# Which of the crystals of space group P3m1 that contain carbon has the wanted formation energy

The target is a formation energy of -0.810 eV/atom, within 0.030 eV/atom. There are 10 crystals of space group P3m1 that contain carbon to choose from. Each is calculated in turn with PET-OMat-S in UPET.

We start from known values of the mean nearest-neighbour distance. Earlier calculations give them for all candidates, as listed below.

<table>
<tr><th>candidate</th><th>mean nearest-neighbour distance (Å)</th></tr>
<tr><td>Ta2W2CN3</td><td>2.199</td></tr>
<tr><td>Ti2TaSiC2</td><td>2.232</td></tr>
<tr><td>Zr2TaSiC2</td><td>2.350</td></tr>
<tr><td>ZrSi7C8</td><td>1.906</td></tr>
<tr><td>CaBe2CS</td><td>2.030</td></tr>
<tr><td>VW2CN2</td><td>2.149</td></tr>
<tr><td>HfSi7C8</td><td>1.914</td></tr>
<tr><td>TiSi7C8</td><td>1.904</td></tr>
<tr><td>HfNbSi2C4</td><td>1.969</td></tr>
<tr><td>Ta4WCN4</td><td>2.211</td></tr>
</table>

For crystals of space group P3m1 that contain carbon, earlier results link the mean nearest-neighbour distance and the formation energy. A larger mean nearest-neighbour distance mostly means a lower formation energy. The choice of candidates follows this rule. The search begins with Ta2W2CN3. Its formation energy is -0.649 eV/atom. Too high. A crystal with a larger mean nearest-neighbour distance is next. Ti2TaSiC2 has 2.232 Å and gives -0.808 eV/atom. This crystal is the one we looked for. The search ends here.